# Dependence of the longitudinal speed of sound of Ge3Sn3N8 (Imm2) on share of Ge replaced by Si

The aim is to find the share of Ge replaced by Si for which Ge3Sn3N8 (Imm2) has a longitudinal speed of sound of 7.3 km/s, to within 0.1 km/s. Calculations with r2SCAN, carried out in the unnamed code, serve this purpose. The set of permitted settings comprises 0, 33.3, 66.7 and 100 % and nothing beyond these.

At 66.7 %, the first run produces a value of 7.7 km/s.

This value is too high, and a single run does not indicate in which direction to proceed. A second run is therefore made at 100 %, giving 8.0 km/s.

A straight line through the last two runs reaches the target at about 22 %. The nearest available setting is 33.3 %, which gives 7.6 km/s.

Although the previous step moved toward the target, it fell short. The search continues further at 0 %, which yields 7.3 km/s.

The result is therefore close enough to the target of 7.3 km/s, and the search ends after four runs.